For Li2TaNbO6 (R-3), the task is to tune the biaxial strain in the (0001) plane until the mean nearest-neighbour distance is 1.9950 Å to within 0.0020 Å. The calculations were done with PBEsol in VASP. Only 0, +1.5, +3 and +4.5 % are available as settings for the runs, so intermediate values can't be checked directly.

Starting at 0 %, the result is 1.9822 Å.

The current value is too low, and stretching a crystal usually moves its atoms apart. That makes +3 % the sensible next step. It gave 2.0089 Å.

Going by a straight line through the previous two points, the target should be near +1.4 %. At +1.5 %, the nearest setting on offer, the result is 1.9949 Å.

This one is inside the tolerance, which ends the search.